At which thickness of a film with (110) faces does InP (zinc blende) have a minimum direct gap of 1.092 eV, within 0.040 eV? To be answered by PBEsol calculations in VASP. Runs are available only at 4.2, 8.3, 12.5 and 16.6 Å.

Start at 4.2 Å. Result: 1.857 eV. Result of the first run is above the target. That run already sat at the limit of the range, so the search can only move one way. 8.3 Å gives 1.278 eV. Right direction, not far enough. Next at 16.6 Å: 0.966 eV. Target lies between the results at 8.3 Å and 16.6 Å. Next run at 12.5 Å: 1.075 eV. The result is close enough to 1.092 eV. Search ends.